Calculations with PBE in VASP are used to find the strain along [100] under uniaxial stress at which the static permittivity of Mg3ZnO4 (Imm2) equals 10.11 within 0.05. Only the settings -2, -1, 0, +1 and +2 % are available for calculation, and no values in between can be run.

At 0 %, the first calculation gives 9.86.
That is too low, and one run does not show which way to go, so a second run follows at −2 %. It gives 10.36.
Drawing a straight line through the last two results puts the target near −1.0 %. The run at −1 %, the nearest setting, gives 10.10.
This is within the tolerance. The search is complete after three runs.